# Target defect formation energy across aluminium vacancies in crystals that contain sulfur

Among 8 aluminium vacancies in crystals that contain sulfur, one with a defect formation energy of 3.012 eV, within 0.100 eV, is sought. Each candidate gets a separate PET-OMat-S calculation in UPET 0.3.1.

From earlier calculations, the candidates have the following outward shifts of the neighbours:

| candidate | crystal structure | defect | mean outward shift of neighbours (Å) |
|---|---|---|---|
| Al2SeS | – | Al vacancy (next to 1 Al and 3 S), sheet, cell of 35 atoms | −0.6 |
| Al5CuS8 | F-43m | Al vacancy (6-fold site), cell of 27 atoms | 0.0 |
| Al2S3 | Cc | Al vacancy (site 2 of 2), cell of 29 atoms | −0.3 |
| Al2CuS4 | – | Al vacancy (4-fold site), sheet, cell of 27 atoms | −0.1 |
| Ca4Al6SO12 | I-43m | Al vacancy, cell of 45 atoms | 0.1 |
| Al5AgS8 | F-43m | Al vacancy (6-fold site), cell of 27 atoms | 0.0 |
| AlGaS3 | Cm | Al vacancy (4-fold site), cell of 29 atoms | −0.1 |
| AlInS3 | P6_3/mmc | Al vacancy, cell of 29 atoms | 0.0 |

In earlier results for aluminium vacancies in crystals that contain sulfur, those with a larger outward shift of the neighbours mostly have a higher defect formation energy. The choice of candidate follows this trend. Candidate one is the Al vacancy in Al2S3, at 2.041 eV. This is too low, so the next candidate has a larger outward shift of the neighbours: the Al vacancy in Al2CuS4, at −0.1 Å. It gives 3.033 eV. This crystal fits the target, and no further candidates are needed.